**Target Fermi velocity within a set of crystals of space group P4/mmm that contain nitrogen**

Among 12 crystals of space group P4/mmm that contain nitrogen, one is sought whose Fermi velocity equals 7.08 ×10⁵ m/s to within 0.10 ×10⁵ m/s. Calculations with PBE in Quantum ESPRESSO 7.5 are made for a single candidate at a time. The mean nearest-neighbour distance of each candidate is known from earlier calculations and is listed below.

```
candidate,mean nearest-neighbour distance (Å)
NbVCN,2.145
HfCrN2,2.188
Zr2CN,2.323
NbCrCN,2.130
Ti2PN,2.328
V2CN,2.068
NbSiCN,2.180
TaNbCN,2.221
WMoN2,2.164
NbMoCN,2.178
Zr2SeN,2.548
Zr2SN,2.467
```

Previous results show a tendency, within crystals of space group P4/mmm that contain nitrogen, for a larger mean nearest-neighbour distance to go with a higher Fermi velocity. This informs the order in which candidates are examined.

First to be calculated is NbVCN, with a Fermi velocity of 5.08 ×10⁵ m/s.

Since the result is below the target, Ti2PN is chosen next for its larger mean nearest-neighbour distance of 2.328 Å. Its result is 5.18 ×10⁵ m/s.

This is too low, so a crystal with a larger mean nearest-neighbour distance comes next: Zr2SeN, whose mean nearest-neighbour distance is 2.548 Å. It gives 7.05 ×10⁵ m/s.

With this the search is complete after three runs: this is the crystal required.